# Finding the pressure that gives LiBO2 (P2_1/c) the wanted lattice parameter c

Which pressure gives LiBO2 (P2_1/c) a lattice parameter c of 5.9090 Å, within 0.0400 Å? Calculations with PBEsol in VASP will tell us. Before guessing, remember that the setting can only be 0, 2, 4 and 6 GPa, because those are the runs we are able to do.

We start at 0 GPa and get 6.4044 Å. So far the result is too high. We know that pressure usually shortens the lattice parameters. That points us to 2 GPa, which comes out at 6.1550 Å. Drawing a straight line through these two points, the target falls at roughly 4.0 GPa. We go to 4 GPa, the closest setting we can use, and get 5.9726 Å. Right direction, but not far enough yet. Next is 6 GPa, further along, with 5.7970 Å. So the search ends without a hit. 4 GPa and 6 GPa are neighbours, and 5.9090 Å falls between their results, but neither is within the tolerance. The closer one is 4 GPa, at 5.9726 Å. A straight line between the two reaches 5.9090 Å at about 4.7 GPa.